The question addressed here is what biaxial strain in the (001) plane gives MgZr2O5 (Cmcm) an effective electron mass of 1.38 mₑ, allowing a deviation of 0.02 mₑ. It is answered by calculations with PBEsol in Quantum ESPRESSO. Calculations are available only at -1.5, -0.75, 0, +0.75 and +1.5 %.

At 0 %, the initial calculation yields 1.48 mₑ. As the value exceeds the target and the direction is not yet known, the next run is placed at +0.75 %. It gives 1.57 mₑ. From a linear estimate based on the last two runs, about -0.83 % is expected to give the target. The calculation is therefore run at -0.75 % and returns 1.39 mₑ. This value meets the target within the tolerance, and the search is therefore complete.